# Finding a crystal with a given mean nearest-neighbour distance among crystals that contain rhodium

This record follows a search through 10 crystals that contain rhodium for a mean nearest-neighbour distance of 2.316 Å, within 0.030 Å. Each candidate is calculated in turn with PET-OMAD-S, using UPET 0.3.1.

The table below gives the mean atomic mass of every candidate, which is known beforehand.

```
candidate      structure  mean atomic mass (u)
Al8Co3Ni4Rh       P4/mmm                 45.65
RhRu                R-3m                101.99
In2Cu3RhO6          C2/m                 51.60
NbAlRh2           P4/mmm                 81.43
ScRh           CsCl type                 73.93
CuRh              P4/mmm                 83.23
LiIn2Rh          Heusler                 84.87
Al2RhRu           P4/mmm                 64.49
CuRh2N2Cl2           R3m                 52.61
LuRh2        cubic Laves                126.93
```

The choice is guided by what earlier results show for crystals that contain rhodium: where the mean atomic mass is higher, the mean nearest-neighbour distance is mostly larger as well. The first candidate is CuRh2N2Cl2, whose mean nearest-neighbour distance comes out at 2.058 Å. Since the value falls short of the target, NbAlRh2 was taken next because of its higher mean atomic mass of 81.43 u. The result is 2.613 Å. The last two results, joined by a straight line, suggest a mean atomic mass of about 66.01 u. Among those left, Al2RhRu (64.49 u) is closest. The result is 2.563 Å. No candidate was found. Going by the results collected and the rule used to choose candidates, a crystal that meets the target would have a mean atomic mass between 52.61 u and 64.49 u. None of the candidates still untried falls there. The best result, 2.563 Å, belongs to Al2RhRu.